Adjusting biaxial strain in the (0001) plane to reach a chosen volume per atom in Sc2AlGaO6 (R3)

The question addressed is which biaxial strain in the (0001) plane gives Sc2AlGaO6 (R3) a volume per atom of 10.047 Å³ to within 0.020 Å³. The answer comes from a series of PBEsol calculations in Quantum ESPRESSO. The available settings are -1.2, 0, +1.2 and +2.4 %, and runs at any other setting are not possible.

The first run, at 0 %, gives 10.184 Å³. It is known that stretching a crystal usually gives it more volume. With the value so far too high, the workflow continues on the side this indicates and calculates -1.2 %, which yields 10.046 Å³.

The value is close enough to the target, and the workflow ends the search at this point. An interpolation between the calculated points places the exact value of 10.047 Å³ at about -1.19 %.